# Selecting among crystals that contain aluminium by bulk modulus

The task is to find, among 12 crystals that contain aluminium, a crystal whose bulk modulus is 140.05 GPa within 5.00 GPa. Each candidate is calculated in turn with PET-OMat-S, using UPET.

From earlier calculations, the candidates have the following formation energies:

```
candidate     structure  formation energy (eV/atom)
Al3CoNiRh          P4mm                       -0.76
NbAlC2           P6_3mc                        0.08
Al3In5Sb6As2         Pm                       -0.15
AlH3              Fd-3m                       -0.04
Al4GaB7N12         P3m1                       -0.91
Sc3AlCu2         P4/mmm                       -0.34
CaAlIn             Imma                       -0.33
Al4CoNiRh2       P4/mmm                       -0.82
AlIn3Ag4Se8          C2                       -0.47
Al2GaInNi4         Pmmm                       -0.41
Ta6Al7             R-3m                       -0.25
Al4Ni3Ag           Cmmm                       -0.49
```

For crystals that contain aluminium, earlier results link formation energy and bulk modulus: where the formation energy is higher, the bulk modulus is mostly lower. This trend guides the choice.

The calculation for AlH3, the first candidate, gives 32.78 GPa.

This is too low, so the next candidate has a lower formation energy: Al4Ni3Ag, at -0.49 eV/atom. It gives 140.93 GPa.

The match is within the tolerance, so the search over crystals is complete.